Si6GeSn (P-42m): finding the share of Si replaced by Pb that gives the wanted density

The question is at which share of Si replaced by Pb the density of Si6GeSn (P-42m) reaches 3.3 g/cm³, within 0.2 g/cm³. I answered it with calculations using PET-OMAD-S in UPET 0.3.1. Runs were only possible at 0, 16.7, 50, 83.3 and 100 %, so the answer is limited to those points.

Starting at 16.7 %, the result is 4.7 g/cm³.

That is too high, and one run doesn't show which way to go, so the second run is at 0 %. It gives 3.4 g/cm³.

Close enough: the result is within tolerance, and two runs were needed in total.